This part records a search among 15 crystals of space group P-43m that contain oxygen for an effective electron mass of 0.711 mₑ, within 0.030 mₑ. Each candidate was calculated on its own with PBE in VASP. Earlier calculations give the band gap for all candidates. I list them below.

```
candidate	band gap (eV)
Li3SbO4	3.314
Ag4SO	0.729
Ca3ZnO4	2.451
NaLi7O4	4.444
Na7LiO4	2.083
Cu4SO	1.139
Hf4SiGe3O16	4.480
Li7AgO4	2.409
KLi7O4	3.876
ZrHf3O8	4.310
Hf3GeO8	4.323
CaZn3O4	1.446
MgZn3O4	1.272
MgCd3O4	0.459
Hf4Si3GeO16	4.587
```

For crystals of space group P-43m that contain oxygen, the earlier data suggest a pattern: the band gap and the effective electron mass mostly rise together. So when I needed a larger effective electron mass, I looked at candidates with a larger band gap. The search began with Ca3ZnO4, which gave an effective electron mass of 0.376 mₑ. The value lies below the target, so I went on to KLi7O4, whose band gap is larger (3.876 eV). It gave 0.593 mₑ. Since the result was too low, the next candidate needed a larger band gap. I chose NaLi7O4, with 4.444 eV, and got 0.624 mₑ. That is too low, so I moved to a crystal with a larger band gap: Hf4Si3GeO16, at 4.587 eV. It gave 0.690 mₑ. That is the crystal I was looking for: Hf4Si3GeO16, with 0.690 mₑ, found in four runs.